**Selecting from crystals that contain lead by volume per atom**

Among 9 crystals that contain lead, which has a volume per atom of 22.12 Å³, within 1.00 Å³? We calculate the volume per atom for one candidate after another with PBEsol+D3 in SIESTA. For all candidates, the mean atomic mass is available beforehand:

```
candidate             structure  mean atomic mass (u)
MgPb3I8                    P2/m                   138
CsPb2I5                  I4/mcm                   148
Cd2PbS3                   I-4m2                    88
Mg3PbF8                   Pm-3m                    36
SiPbCS                      R3m                    70
Si2PbC3                    P3m1                    50
Zn4Ge2SnPbAs8                C2                    83
Si4PbC5                     R3m                    38
KPbF3          cubic perovskite                    61
```

In earlier results for crystals that contain lead, crystals with a higher mean atomic mass mostly have a larger volume per atom. This rule, which applies to crystals that contain lead, directs the search.

A first calculation, for CsPb2I5, yields a volume per atom of 38.15 Å³. The result exceeds the target. We therefore choose Cd2PbS3, whose mean atomic mass is lower (88 u), and obtain 27.05 Å³. The line through the two most recent results reaches the target near a mean atomic mass of 61 u. We take KPbF3 (61 u) and obtain 21.20 Å³. The condition is satisfied, and the search is complete after three runs.